### Target minimum direct gap in crystals of space group P3m1

We search 10 crystals of space group P3m1 for a minimum direct gap of 0.459 eV, within 0.100 eV. One candidate is calculated at a time, with PBE in Quantum ESPRESSO. The crystal structures were relaxed with PBEsol before these calculations.

Candidates and their known mean atomic mass:

```
candidate,mean atomic mass (u)
Ga3InB2N6,36
LuScO3,54
Zn2TeS,73
NaAgB2H8,13
AlGaIn2N4,48
Cd4TeSe3,102
Y3Al2GaN6,40
SiPbC2,65
ZnHgS2,83
KLiS2,28
```

Among crystals of space group P3m1, a higher mean atomic mass mostly goes with a smaller minimum direct gap. Earlier results show this, and the search uses it.

First we calculate Zn2TeS. The minimum direct gap is 0.336 eV. Below the target, so we move to a lower mean atomic mass. SiPbC2 has 65 u and gives 0.464 eV. The search is complete. This is the crystal it was looking for.